# Tuning the band gap of In2SeS (R3m) through the number of layers

To find the number of layers at which In2SeS (R3m) attains a band gap of 0.88 eV, within 0.05 eV, we performed a series of PBE+D3(BJ) calculations with VASP 6.6.1. Since runs are possible only at 1, 2, 3 and 4 layers, the answer is restricted to these values.

At 2 layers, the initial run gives 1.16 eV.

The value is above the target, but a single point cannot reveal which way to move, so a further calculation at 4 layers was performed. It gives 0.71 eV.

As the target is bracketed by 2 layers and 4 layers, we next calculated at 3 layers, which lies between them, and found 0.89 eV.

This is close enough to the target of 0.88 eV to fall within the tolerance, which ended the search.